**Pb3O4 (Pbam): finding the biaxial strain in the (100) plane that gives the wanted mean nearest-neighbour distance**

At which biaxial strain in the (100) plane does the mean nearest-neighbour distance of Pb3O4 (Pbam) reach 2.2319 Å, within 0.0010 Å? I answered this with r2SCAN calculations in the unnamed code. I have -1.5, -0.75, 0, +0.75 and +1.5 % to choose from when setting up runs, and nothing in between.

I started at 0 %, which gives 2.2265 Å.

The result so far is too low. Since stretching a crystal usually moves its atoms apart, I moved to +0.75 %, which gives 2.2319 Å.

This meets the target of 2.2319 Å within the tolerance, and I stopped after two runs.